The question is which biaxial strain in the (001) plane brings the volume per atom of Zr5TiN6 (Pmmm) to 11.68 Å³, within 0.03 Å³. It is answered with PET-OMat-S in UPET. The data set covers -3, -2, -1 and 0 % and no other settings.

First run: at −2 %, 11.47 Å³. The last value was too low. It is known that stretching a crystal usually gives it more volume. The next run therefore uses 0 %, and the result is 11.76 Å³. By a straight line through the last two points, the target lies at about −0.6 %. Nearest setting: −1 %. Result: 11.62 Å³. No available setting works. −1 % gives a result on one side of 11.68 Å³ and 0 % on the other. They are neighbours. Both miss the tolerance. The nearest result is 11.62 Å³, from −1 %. Interpolating between the two gives about −0.6 %.